The aim is to find, among 8 crystals of space group Cm, a crystal whose effective hole mass comes to 0.955 mₑ within 0.100 mₑ. The effective hole mass of one candidate at a time is calculated with RPBE in SIESTA 5.4.2. The calculations start from crystal structures that had previously been relaxed with PBEsol.

Earlier calculations give the band gap of each candidate, and these values are listed in the following table.

| candidate | band gap (eV) |
|---|---|
| Zn4Cd3SnO8 | 0.78 |
| Al3InO6 | 3.25 |
| Sc3InO6 | 3.64 |
| AlGaInN3 | 1.40 |
| AlGaIn4As6 | 0.36 |
| Si11Ge | 0.51 |
| Al2Ga3InN6 | 1.96 |
| Sc2InBN4 | 0.97 |

Earlier results for crystals of space group Cm show that those with a larger band gap mostly have a larger effective hole mass, and this guided the choice of candidates.

The search begins with Al3InO6, and the calculation gives 2.901 mₑ. That result is too high, so the next candidate is a crystal with a smaller band gap: Sc2InBN4, whose band gap is 0.97 eV. It gives 1.196 mₑ. The last two results, joined by a straight line, point to a band gap of about 0.65 eV. Since Zn4Cd3SnO8 comes nearest among those left, with 0.78 eV, it is calculated next and gives 0.995 mₑ. This crystal is the one that was looked for, and the search stopped here.